A crystal of the required Debye temperature among crystals of four elements

Out of 14 crystals of four elements, the aim was to find one with a Debye temperature of 531.4 K, allowing 10.0 K. Candidates were calculated one after another with MACE-MPA-0 in MACE. The known mean atomic mass of each candidate is given below.

| candidate | structure | mean atomic mass (u) |
|---|---|---|
| Zn4TeSeS2 | P3m1 | 66.5 |
| CsKTl2O2 | P-1 | 102.1 |
| Mg4SiGeO8 | I-4 | 23.3 |
| NaHf2BiO6 | R3 | 68.5 |
| DyTlTeSe | R3m | 143.4 |
| LuYNb2O8 | P1 | 48.1 |
| GdGa2InO6 | Cm | 50.8 |
| Ga2B2Sb3As | Pm | 75.2 |
| Ni2PtRuGe4 | Pm | 88.0 |
| TaNbH2O6 | C2/c | 37.2 |
| SrCaHf2O6 | Pmm2 | 58.1 |
| TiAlWC | P6_3mc | 67.7 |
| Si2GeSnO8 | Pm | 31.3 |
| Hf2ZnCdO6 | R3 | 63.1 |

The choice was guided by earlier results for crystals of four elements: among them, a higher mean atomic mass mostly came with a lower Debye temperature. Starting with GdGa2InO6, we found a Debye temperature of 376.2 K. The last value fell short of the target, so Mg4SiGeO8, with its lower mean atomic mass of 23.3 u, was calculated next, giving 524.6 K. The value was close enough to 531.4 K, and the search stopped with this crystal.